Finding the biaxial strain in the (001) plane that gives GaInTe2 (I222) a chosen mean nearest-neighbour distance

Which biaxial strain in the (001) plane gives GaInTe2 (I222) a mean nearest-neighbour distance of 2.87 Å, within 0.01 Å? We answer this with PET-MAD-S 1.6 calculations in UPET 0.3.1. We restrict the search to -4.5, -3, -1.5 and 0 %, since these are the only settings at which a run is possible.

We start with 0 % and obtain 2.89 Å. So far the result is too high. We know that stretching a crystal usually moves its atoms apart. This points us to -1.5 %, and the run there gives 2.87 Å. The result matches 2.87 Å within the tolerance, which ends the search.